You vary the biaxial strain in the (110) plane for Ru2SiGe (P4/mmm) until its in-plane stress comes to -9.50 GPa within 0.80 GPa. The calculations run in MACE 0.3.16 with MACE-MPA-0. For this task, you pick your runs from -2, -1, +1 and +2 % and from nothing else.

The search begins at -1 %, which gives -4.10 GPa. The current value is too high. From physics we know that more stretching needs more tensile stress, so -2 % is the sensible next choice. It yields -9.03 GPa. The value is within the tolerance, and the search ends after two runs.